### Determination of the biaxial strain in the (001) plane that gives Ge2SiN4 (P2_1/m) a prescribed density

For Ge2SiN4 (P2_1/m), the biaxial strain in the (001) plane is sought at which the density equals 4.508 g/cm³, within 0.008 g/cm³. Calculations with MACE-MPA-0, carried out in MACE, provide the answer. The available settings are restricted to 0, +1, +2 and +3 %, and no intermediate values can be computed.

Starting at 0 %, one obtains 4.561 g/cm³. The next run uses +2 % and gives 4.454 g/cm³. This setting was chosen because the value so far was too high, and stretching a crystal usually lowers its density. According to a straight line through the last two points, the target lies at about +1.0 %. Of the available settings, +1 % is nearest. It yields 4.507 g/cm³. This result agrees with the target of 4.508 g/cm³ within the tolerance, and the search ends after three runs.